Search over strain along [001] under uniaxial stress for a target volume per atom in Al5Sb2As2P (Cm)

This section follows a search for the strain along [001] under uniaxial stress that brings the volume per atom of Al5Sb2As2P (Cm) to 25.06 Å³, with a tolerance of 0.04 Å³, based on PET-MAD-S 1.6 runs in UPET. Runs are available at -2.4, -1.2, 0, +1.2 and +2.4 % and at no other settings, which means the setting in question can only be one of these.

Starting at 0 %, the calculation gives 24.86 Å³.

It is known that stretching a crystal usually gives it more volume. With the current value too low, this pointed the search toward +1.2 %, and the run there gave 25.04 Å³. That is close enough to 25.06 Å³ to fall within the tolerance, and no further runs were needed.